Which of these 15 elemental crystals reaches a density of states near the Fermi level of 1.08 states/eV per atom, within 0.05 states/eV per atom? We find out by running r2SCAN-L in VASP 6.6.1 on one candidate after another. Here is the volume per atom for each candidate, taken from earlier calculations.

| candidate | structure | volume per atom (Å³) |
|---|---|---|
| V | Pm-3n | 13.6 |
| Ge | diamond | 23.3 |
| Mo | hcp | 16.1 |
| Mo | fcc | 16.1 |
| Rh | bcc | 14.5 |
| Rh | R-3m | 14.1 |
| Ti | hcp | 17.3 |
| Mo | bcc | 15.8 |
| Li | hcp | 19.8 |
| Ir | P4_2/mnm | 14.8 |
| Ru | bcc | 14.2 |
| Rh | P6_3/mmc | 14.1 |
| Ir | fcc | 14.5 |
| Li | R-3m | 19.5 |
| Ta | Pm-3n | 18.6 |

Among elemental crystals, a larger volume per atom mostly goes with a lower density of states near the Fermi level, according to earlier results. That helps us pick the next candidate. Our first calculation, for Li (hcp), gives 0.48 states/eV per atom. Since the result is below the target, we pick Mo (hcp), with a smaller volume per atom of 16.1 Å³. Result: 1.29 states/eV per atom. The last two results, joined by a straight line, suggest a volume per atom of about 17.1 Å³. Nearest among the rest is Ti with 17.3 Å³, and it comes out at 1.05 states/eV per atom. That is within the tolerance, so the search is over.